The target is a minimum direct gap of 1.934 eV ± 0.010 eV for BaSe (rock salt). The thickness of a film with (001) faces is varied and each setting is evaluated with PBE in GPAW 26.7.0. Calculations are available only at the following settings: 6.7, 10, 13.3 and 16.7 Å.

The first run, at 16.7 Å, gives 1.907 eV. An extreme setting was tried first. Its result was too low, which leaves only the settings on one side of it. Of these, 10 Å is run next and gives 1.974 eV. The target lies between the results at 10 Å and 16.7 Å. The intermediate setting 13.3 Å gives 1.937 eV. This agrees with the target within the tolerance. The search ends after three runs.